### Searching crystals of space group Pm for a target volume per atom

Among 9 crystals of space group Pm, we look for one whose volume per atom equals 15.359 Å³ to within 0.200 Å³. The volume per atom is calculated with PET-OMat-S in UPET, one candidate after another. The table below lists the mean atomic mass of every candidate, which is known in advance.

| candidate | mean atomic mass (u) |
|---|---|
| Fe3Co4Pd | 64 |
| Al4Pt3Ir | 111 |
| FePd3B4 | 52 |
| FePt3B4 | 86 |
| Li6VPO8 | 16 |
| FeNi3B4 | 34 |
| ZrNbW2Si4 | 83 |
| NiCu2PtSi4 | 62 |
| CoNi5Cu2 | 60 |

Our choice is guided by earlier results for crystals of space group Pm, in which a higher mean atomic mass mostly went along with a larger volume per atom.

1. Beginning with NiCu2PtSi4, we find a volume per atom of 13.770 Å³.
2. As the last result is too low, we pick FePt3B4, whose mean atomic mass of 86 u is higher, and find 10.248 Å³.
3. The rule of thumb fails for FePt3B4, whose result lies further from the target, and this reminds us that the mean atomic mass is not the only influence. We carry on with the search. Since the value is too low, the search turns to a higher mean atomic mass, choosing Al4Pt3Ir (111 u). It gives 15.485 Å³.

The result lies close enough to the target of 15.359 Å³, and this crystal is therefore the one sought.